For KCd4P3 (R-3m), we looked for the biaxial strain in the (0001) plane at which the volume per atom was 22.8 Å³, give or take 0.1 Å³. We ran PBEsol in the unnamed plane-wave code at one setting after another. We could only run calculations at -3, -1.5, 0, +1.5 and +3 %, so we limited the search to these settings.

At +3 %, the first calculation gave 24.5 Å³. We were too high at this stage. Since stretching a crystal usually gives it more volume, we moved to 0 %, on the side that should correct this. That run gave 23.7 Å³. From the last two points, a straight line gave about -3.4 % for the target. The nearest available setting was -3 %. It gave 22.8 Å³. That result fell within the tolerance of the target, and we ended the search after three runs.